**Choosing the biaxial strain in the (0001) plane that gives Si3C (R3m) a wanted in-plane stress**

We want the biaxial strain in the (0001) plane at which Si3C (R3m) has an in-plane stress of -0.96 GPa, give or take 0.20 GPa. To find it we run MACE-MPA-0 calculations with MACE 0.3.16. Keep in mind, though, that runs are possible at -2.4, -1.2, +1.2 and +2.4 % and nowhere in between.

First we try +2.4 %. That gives 2.65 GPa. What we have so far is too high. Physics helps here: more stretching needs more tensile stress. Following that, the next setting is +1.2 %, and it gives 1.32 GPa. From the last two runs, a straight line suggests about -0.9 %. So -1.2 % is next, being the nearest we have, and it comes out at -1.07 GPa. This lands close enough to -0.96 GPa, so we are done after three runs.